The maximum zone-centre phonon frequency without LO shift of CaS (rock salt) and the biaxial strain in the (111) plane needed to reach a given value

Using PBEsol in GPAW, we search for the biaxial strain in the (111) plane at which the maximum zone-centre phonon frequency without LO shift of CaS (rock salt) equals 223 cm⁻¹ to within 1 cm⁻¹. The only settings at which we can run the calculation are -0.8, 0, +0.8 and +1.6 %.

The search opens with a run at 0 %, which gives 232 cm⁻¹. We are above the target and need a second point to see which way to go. At +1.6 % the calculation gives 222 cm⁻¹. This meets the target of 223 cm⁻¹ within the tolerance, which brings the search to an end.